Worked example: which of the crystals that contain aluminium has the wanted mean nearest-neighbour distance

Exercise: search 15 crystals that contain aluminium for a mean nearest-neighbour distance of 2.79 Å. The tolerance is 0.03 Å. We calculate one candidate at a time with PBE in VASP.

For all candidates, the mean atomic mass is known in advance. The values are as follows.

| candidate | mean atomic mass (u) |
|---|---|
| SrAl2PbO6 (R32) | 44 |
| Al2In2CdHgO8 (Pm) | 52 |
| TaAl2Ru (I4/mmm) | 84 |
| Al4GaAs5 (R3m) | 55 |
| BaTiAl2O6 (Imm2) | 34 |
| HfNbAl4C6 (C2/m) | 38 |
| Al2CuRu (P4mm) | 55 |
| Al4W4BiSb3 (Imm2) | 118 |
| HfAl3 (I4/mmm) | 65 |
| AlGaIn2N4 (Fmm2) | 48 |
| YAlGa2N4 (P-42m) | 39 |
| YAlO3 (R-3c) | 33 |
| AlTlAsP (Pmm2) | 84 |
| Al4Ga4AsN7 (Pm) | 35 |
| Y2Sc2Al3N7 (R-3m) | 32 |

Earlier results give us a guide for crystals that contain aluminium. The mean atomic mass and the mean nearest-neighbour distance mostly rise together in them. So a higher mean atomic mass points to a larger mean nearest-neighbour distance.

1. The first candidate is BaTiAl2O6. Its mean nearest-neighbour distance comes out as 1.96 Å.
2. The last result lies below the target. We pick TaAl2Ru, since its mean atomic mass of 84 u is higher. Its result is 2.77 Å.

That is close enough to 2.79 Å. This crystal is our answer.